Which of 16 crystals of space group Pm has a mean nearest-neighbour distance of 1.795 Å, within 0.050 Å? To answer this, we run rVV10 calculations in the unnamed plane-wave code, one candidate at a time. The following table gives the mean atomic mass for each candidate, which is known before the search.

| candidate | mean atomic mass (u) |
|---|---|
| Nb4Te7Se | 111.98 |
| VMo3Te4S4 | 81.45 |
| NbWSe2S2 | 83.13 |
| Au2C2SN2O | 61.75 |
| Cd3SnTe2Se2 | 108.64 |
| Ge4Te2SeS | 82.09 |
| Ga4Se3S | 68.48 |
| Ge4TeSe2S | 76.02 |
| Cr3WO12 | 33.24 |
| ZrPtAs2Br2 | 99.33 |
| Ge4Sn4TeSe7 | 90.36 |
| As3PS6 | 44.81 |
| Ge2SnPbS4 | 74.93 |
| ReMo3O12 | 41.63 |
| W3MoTe4Se4 | 122.81 |
| Bi3SbSe4S2 | 112.87 |

Earlier results for crystals of space group Pm show that those with a higher mean atomic mass mostly have a larger mean nearest-neighbour distance. I use this to guide the choice.

Our first calculation treats ZrPtAs2Br2 and gives a mean nearest-neighbour distance of 2.655 Å. To bring the result down, we look for a crystal with a lower mean atomic mass. ReMo3O12, at 41.63 u, gives 1.803 Å. That is close enough to 1.795 Å, and the search ends with this crystal.